We seek, among 13 crystals that contain nitrogen, a crystal whose density equals 6.293 g/cm³ to within 0.300 g/cm³, calculating the density of each candidate in turn with UPET 0.3.1 using PET-OMat-S.

The mean atomic mass of every candidate is already known and is listed in the following table.

```
candidate  structure  mean atomic mass (u)
TaN            P-62m                  97.5
Sc2AlGaN4        R3m                  30.3
Hf5PCN3           Cm                  97.7
CrAlMo4N6         R3                  45.6
Ti2NbN3         Immm                  38.4
Ti4CN3        I4/mmm                  30.7
Ga8P3N5         P3m1                  45.0
Zr2TiTaN2       Amm2                  73.2
RbScCuN2       P-4m2                  44.4
ZrHfTi2N4     P4/mmm                  52.7
Mn4N           Pm-3m                  46.8
GaIn3BN5         R3m                  49.5
In3As2N         P3m1                  84.7
```

For crystals that contain nitrogen, earlier results show that the mean atomic mass and the density mostly rise together, with a higher mean atomic mass usually coinciding with a higher density, and the search made use of this. The first calculation, for TaN, returns 14.003 g/cm³. Because the last value is too high, Ti2NbN3 is chosen next for its lower mean atomic mass of 38.4 u, yielding 6.317 g/cm³. The crystal thus satisfies the requirement, and the search concluded after two runs.